The aim is to find the strain along [001] under uniaxial stress at which PtMo (Pmma) attains a volume per atom of 14.786 Å³, to within 0.007 Å³. Calculations with MEAM in LAMMPS 22 Jul 2025 provide the answer. We restrict the runs to -1, -0.5, 0, +0.5 and +1 %, and no intermediate settings are computed.

At 0 %, the first calculation yields 14.806 Å³. The value so far is too high. Since stretching a crystal usually gives it more volume, the search moves to -0.5 %, which gives 14.773 Å³. No available setting meets the target. The target of 14.786 Å³ lies between the results for -0.5 % and 0 %, which are neighbours, and -0.5 % comes closest with 14.773 Å³. Linear interpolation between them places the target near -0.30 %.